### Adjusting the uniaxial strain along z to obtain a chosen pressure for ZrC (rock salt)

At which uniaxial strain along z does the pressure of ZrC (rock salt) come to -2.1 GPa, within 0.4 GPa? This is determined here by calculations with PBEsol, carried out in the unnamed plane-wave code. Only the settings -3, -2.5, -2, -1.5, -1, -0.5, +0.5, +1, +1.5, +2, +2.5 and +3 % were available for the runs.

Starting from -2 %, the first result is 5.2 GPa. At this point the result is too high. It is known that stretching a crystal lowers the pressure in it. This points the search toward +1.5 %, where the value is -3.3 GPa.

According to a straight line through the previous two runs, the target lies at about +1.01 %. At +1 %, the setting closest to this, the calculation gives -2.3 GPa. This meets the target of -2.1 GPa within the tolerance, so the search stops after three runs.